Target: a band gap of 4.78 eV, within 0.30 eV, from a pool of 16 crystals with the wurtzite structure. Each run covers one candidate, using r2SCAN in Quantum ESPRESSO 7.5. All crystal structures used here come from an earlier relaxation with PBEsol.

For guidance, the known mean atomic mass of every candidate is listed here.

```
candidate	mean atomic mass (u)
LiF	13.0
ZnO	40.7
CdS	72.2
AlN	20.5
BeO	12.5
MnS	43.5
HgO	108.3
BN	12.4
CuO	39.8
AuCl	116.2
AlP	29.0
LiCl	21.2
WN	98.9
CuCl	49.5
LiBr	43.4
MoN	55.0
```

Among crystals with the wurtzite structure, a higher mean atomic mass has mostly gone with a smaller band gap in earlier results, and the search uses this as a guide.

For CuCl, the first candidate, the result is 1.18 eV.

The value lies below the target. Next is BN, whose mean atomic mass of 12.4 u is lower, and it gives 5.77 eV.

The linear estimate from the last two results is a mean atomic mass of about 20.4 u. AlN, with 20.5 u, is nearest among those left and gives 4.67 eV.

The search is therefore over: this crystal meets 4.78 eV.